Among 10 crystals of space group C2/c that contain oxygen, which one has a bulk modulus of 96 GPa, to within 5 GPa? Each candidate is calculated in turn with PBEsol, using VASP. The table below lists the formation energy of every candidate, taken from earlier calculations.

| candidate | formation energy (eV/atom) |
|---|---|
| MgSe2O5 | −1.406 |
| MgZnSi2O6 | −2.587 |
| NaLiNb2O6 | −2.603 |
| NbAlO4 | −2.895 |
| LaNbO4 | −3.264 |
| NaSbO2 | −1.569 |
| YNbO4 | −3.302 |
| CaSi2O5 | −3.006 |
| CaCdSi2O6 | −2.637 |
| CsLuC2O6 | −2.208 |

In earlier results for crystals of space group C2/c that contain oxygen, crystals with a higher formation energy have usually had a lower bulk modulus. The search makes use of this trend.

First, NaSbO2 is calculated, giving a bulk modulus of 41 GPa.

This is too low, so the next candidate should have a lower formation energy: MgZnSi2O6, with −2.587 eV/atom. It gives 94 GPa.

This crystal meets the requirement, so no further candidates need to be checked.